# Sc2Ga3InN6 (Pm): strain normal to the plane as a function of biaxial strain in the (010) plane

Calculations with PET-OMat-S, performed in UPET, were used to establish at which biaxial strain in the (010) plane the strain normal to the plane of Sc2Ga3InN6 (Pm) came to 0.91 % within a tolerance of 0.08 %. Only the settings -1.5, -0.75, +0.75 and +1.5 % were accessible to the calculations.

A first calculation was carried out at +0.75 % and gave −0.39 %. The current value was too low, and because a crystal that is stretched in a plane usually gets thinner across it, the search turned to the side this implied. At −0.75 % the result was 0.46 %. From a linear estimate based on the last two runs, the target was expected at about −1.54 %. The next run, at −1.5 %, gave 0.94 %. The target was reached at −1.5 %, with a value of 0.94 %. The search had taken three runs.